**Target effective electron mass among crystals that contain potassium**

One candidate at a time, mBJ calculations in VASP give the effective electron mass of 11 crystals that contain potassium, until one reaches 0.45 mₑ within 0.02 mₑ. The calculations use structures relaxed with PBE. Earlier calculations provide the minimum direct gaps below for the candidates.

\begin{tabular}{lrr}
\hline
candidate & structure & minimum direct gap (eV) \\
\hline
KSbO3 & R-3 & 4.5 \\
KCa4AsO3 & P-6m2 & 3.4 \\
Cs2KInF6 & Fm-3m & 8.3 \\
KLiTa2O6 & R3 & 4.0 \\
K2CuSb & Cmcm & 1.9 \\
Cs3KAg2Bi2 & Pm & 1.4 \\
KLi6BiO6 & R-3m & 2.7 \\
KBiO2 & R-3m & 2.8 \\
KLiNb2O6 & R3 & 3.4 \\
K2LiSb & Cmcm & 2.0 \\
KNbS3 & R3m & 1.7 \\
\hline
\end{tabular}

In crystals that contain potassium, earlier results link a larger minimum direct gap mostly to a larger effective electron mass. This trend guides which candidate comes next.

The first candidate is KSbO3, with an effective electron mass of 0.67 mₑ.

Too high, so we move to a smaller minimum direct gap: KBiO2, with 2.8 eV, gives 0.45 mₑ.

This lies within tolerance, so this crystal is the one sought.